Using PBEsol in the unnamed plane-wave code, the width of the top valence band of ZnS (zinc blende) is calculated at several values of the pressure until it comes to 3.46 eV, within 0.06 eV. Possible runs are restricted to the settings -2, -1, 0, 0.9, 2.1, 4.5, 9, 15, 22.5 and 30 GPa.

A first calculation at 0 GPa gives 2.86 eV. This is too low, and one run does not show which way to go, so a second run is made at 9 GPa. It gives 3.24 eV.

A linear estimate through the two latest runs points to about 14.21 GPa. Taking the nearest setting, 15 GPa, we obtain 3.45 eV. Since this lies within the tolerance, the setting is accepted and the search ends.